The question addressed here is which pressure brings the maximum zone-centre phonon frequency without LO shift of ScHO2 (Cmc2_1) to 3120.6 cm⁻¹, to within 10.0 cm⁻¹, and it is answered by a series of r2SCAN+D3(BJ) calculations with VASP 6.6.1. Only the settings 0, 2, 4 and 6 GPa are admissible in the runs, which means that the search proceeds over these values alone.

Starting at 0 GPa, we obtain 3215.0 cm⁻¹.
With the first run placed at the outermost setting and its result above the target, every remaining candidate lies on one side. The next step is 2 GPa, and it gives 3119.9 cm⁻¹.
With this value inside the tolerance, the search is complete after two runs.
An interpolation between the calculated points indicates that the value would equal 3120.6 cm⁻¹ at roughly 1.99 GPa.